Searching crystals that contain tin for a target mean nearest-neighbour distance

The aim is to find, among 10 crystals that contain tin, one with a mean nearest-neighbour distance of 2.652 Å (tolerance 0.030 Å). Each candidate is calculated in turn with PET-OMAD-S in UPET. Each candidate with its known mean atomic mass:

```
candidate         mean atomic mass (u)
Si3Sn3P8 (Pm)                       49
CuPd3Sn2 (Immm)                    103
HgSnTeSe (R3m)                     131
SnSiO4 (P-3m1)                      35
Cu2AgPd3Sn2 (Pm)                    99
SnO2 (Pbcn)                         50
ZrTiSn2S8 (C2/m)                    53
Ge5Sn2S7 (C2/m)                     59
ZrPtSn2S8 (C2/m)                    65
WSnTe2Se2 (P-1)                    119
```

The choice is guided by earlier results for crystals that contain tin: where the mean atomic mass is higher, the mean nearest-neighbour distance is mostly larger.

The first candidate is SnSiO4, with a mean nearest-neighbour distance of 1.732 Å.

Since the value is too low, we pick WSnTe2Se2 with its higher mean atomic mass (119 u) and obtain 2.631 Å.

The result is within tolerance, so this is the crystal sought, and the search ends after two runs.